Which of 10 crystals of space group P-3m1 has a density of 11.091 g/cm³, within 0.400 g/cm³? To find out, the density is calculated with MS-PBEl in VASP 6.6.1 for one candidate at a time.

Before the search begins, the mean atomic mass is known for all candidates. The values are listed below.

| candidate | mean atomic mass (u) |
|---|---|
| IrRu | 146.64 |
| PdRu | 103.75 |
| BaCaLi2Bi2 | 101.54 |
| Al7InP8 | 34.47 |
| Pd3Si2 | 75.09 |
| Al7InAs8 | 56.44 |
| In3Ir2 | 145.78 |
| Pt3Si2 | 128.28 |
| BaSrLi2Bi2 | 109.46 |
| Ir3Si2 | 126.57 |

For crystals of space group P-3m1, earlier results indicate that the density is mostly higher where the mean atomic mass is higher. The choice of candidates follows this trend. Starting with Al7InAs8, we obtain a density of 4.948 g/cm³. Since the value is too low, we choose PdRu, which has a higher mean atomic mass of 103.75 u. The calculation yields 12.230 g/cm³. Drawing a straight line through the last two results, we expect the target near a mean atomic mass of 96.35 u. The closest remaining candidate is BaCaLi2Bi2 (101.54 u), which yields 5.632 g/cm³. Here the search stops with no hit. The rule behind the search, applied to the results gathered so far, calls for a mean atomic mass between 101.54 u and 103.75 u. No candidate left untried lies between these bounds. The best result obtained is still that of PdRu, which gave 12.230 g/cm³.